The aim is to find the biaxial strain in the (100) plane at which CoNiGe2 (Pmc2_1) has a density of states near the Fermi level of 0.355 states/eV per atom (tolerance 0.006 states/eV per atom). Calculations were run with PBE in VASP. The available settings are limited to -1, 0, +1 and +2 %.

Starting at 0 %, the value obtained is 0.370 states/eV per atom. Too high so far. To establish the direction, a second point is taken at +2 %, which yields 0.429 states/eV per atom. Reversing direction, the next calculation is at -1 %. It gives 0.342 states/eV per atom. Between the neighbouring settings -1 % and 0 % the result passes through 0.355 states/eV per atom, but no available setting lands within the tolerance. The best is -1 %, which gave 0.342 states/eV per atom. By linear interpolation the target would be reached at about -0.5 %.